Among 9 crystals that contain gallium, one with a band gap of 0.26 eV, within 0.02 eV, was sought. The band gap was calculated for one candidate at a time with FLEUR at the WC level. The crystal structures had been relaxed beforehand with PBEsol.

The table below gives the previously known mean atomic mass of each candidate.

```
candidate  structure  mean atomic mass (u)
AlGa2SbP2      I-4m2                  58.4
GaAlSb2          R3m                  85.1
GaAlSb2         P3m1                  85.1
GaInBi2        P-4m2                 150.6
Sc5GaN6         C2/m                  31.5
Mn6ZnGaC2     P4/mmm                  48.9
Ga2FeCo       P4/mmm                  63.6
LaGa3Pd2      P6/mmm                  93.5
GaN         wurtzite                  41.9
```

In earlier results for crystals that contain gallium, candidates with a higher mean atomic mass mostly showed a smaller band gap. The search is directed accordingly. A first calculation for Mn6ZnGaC2 gave 0.00 eV. A result below the target was obtained, so Sc5GaN6 was selected, having a lower mean atomic mass of 31.5 u. The calculation gave 0.27 eV. The target of 0.26 eV is thus met within the tolerance, and the search is concluded after two runs.